We calculate the minimum direct gap of 9 crystals with the zinc-blende structure one by one with MGGAC in VASP until one reaches 2.11 eV within 0.20 eV. Before these calculations, the crystal structures are relaxed with r2SCAN.

We start from the known mean atomic mass of the candidates, listed below.

| candidate | mean atomic mass (u) |
|---|---|
| InSb | 118 |
| BN | 12 |
| AlP | 29 |
| GaAs | 72 |
| InAs | 95 |
| SiC | 20 |
| BeTe | 68 |
| GaN | 42 |
| InP | 73 |

The choice follows a trend from earlier results for crystals with the zinc-blende structure: where the mean atomic mass is higher, the minimum direct gap is mostly smaller.

1. The first candidate is InP, and its minimum direct gap comes out as 1.76 eV.
2. We continue with BeTe, whose mean atomic mass is lower at 68 u, because the last result is too low. This yields 4.63 eV.
3. To bring the result down, we take a crystal with a higher mean atomic mass, namely GaAs at 72 u. Its result is 2.05 eV.

This crystal is the one the search looks for, so it ends here.